### Locating a crystal of specified work function among films that contain carbon

Which of 9 films that contain carbon has a work function of 3.969 eV, within 0.060 eV? The work function is calculated for one candidate at a time with PBEsol in Quantum ESPRESSO.

The following table gives, for each candidate, the mean nearest-neighbour distance as found in earlier calculations.

| candidate | crystal structure | film | mean nearest-neighbour distance (Å) |
|---|---|---|---|
| ZrHfCN(010) | P2_1/m | 6.5 Å | 2.1336 |
| V2C(10-10) | CdI2 type | 7.5 Å | 1.9739 |
| WSiC2(11-20) | R3m | 9.3 Å | 1.8944 |
| ZrNbCN(11-20) | R3m | 9.6 Å | 2.1445 |
| Ti2NbW3C6(010) | C2/m | 9.2 Å | 2.1016 |
| SrMg2CO(11-20) | – | 8 Å, Sr at the surface | 2.1481 |
| Y2C(11-20) | R-3m | 7.1 Å | 2.2784 |
| TaCrC2(10-10) | R-3m | 3.6 Å | 2.0189 |
| Nb4C3(11-20) | R-3m | 4.7 Å | 2.0646 |

For films that contain carbon, earlier calculations indicate that the work function is mostly smaller where the mean nearest-neighbour distance is larger. The selection of candidates follows this trend.

The search begins with Ti2NbW3C6(010), which gives 4.385 eV.

The result exceeds the target. The next candidate is therefore SrMg2CO(11-20), whose mean nearest-neighbour distance is larger at 2.1481 Å, and it yields 2.940 eV.

A linear estimate from the last two results places the target near a mean nearest-neighbour distance of 2.1150 Å. The closest remaining candidate is ZrHfCN(010), at 2.1336 Å, which yields 3.433 eV.

The search ended without a match. On the results so far and the rule that guided the search, the wanted crystal should have a mean nearest-neighbour distance between 2.1016 Å and 2.1336 Å, but none of the untried candidates falls within that range. The closest result was that of Ti2NbW3C6(010), at 4.385 eV.